Notes on biaxial strain in the (001) plane and the target minimum direct gap of SnO2 (rutile)

Target: a minimum direct gap of 1.020 eV for SnO2 (rutile), within 0.020 eV. To get there, the biaxial strain in the (001) plane is changed and each run is calculated in VASP with PBE+rVV10L. Geometries come from an earlier relaxation with PBEsol. Calculations are limited to -2.4, -1.6, -0.8 and 0 %.

At 0 % the result is 0.917 eV. Too low on the first run, which already used an extreme setting. The remaining choices all lie on one side. Trying −0.8 %: 0.989 eV. Not yet at the target, though the trend is right. At −1.6 % the result is 1.064 eV. Search ends without a match. −1.6 % and −0.8 % are adjacent settings, and 1.020 eV falls between their results. Neither is within the tolerance. The nearer one is −0.8 %, with 0.989 eV. Linear interpolation puts the target at about −1.13 %.